Target volume per atom for BaS (rock salt): search over share of S replaced by Se

Calculations with PBE in VASP are used to determine the share of S replaced by Se at which the volume per atom of BaS (rock salt) equals 34.24 Å³, within 0.20 Å³. Calculations are available only at the following settings: 0, 25, 50, 75 and 100 %.

The first run, at 75 %, gives 35.99 Å³. The result exceeds the target. To establish the direction, a second run is made at 50 %. It gives 35.07 Å³. Linear estimation from the last two runs places the target near 27 %. The closest available setting, 25 %, gives 34.14 Å³. This meets the target within the tolerance. In total, three runs were needed.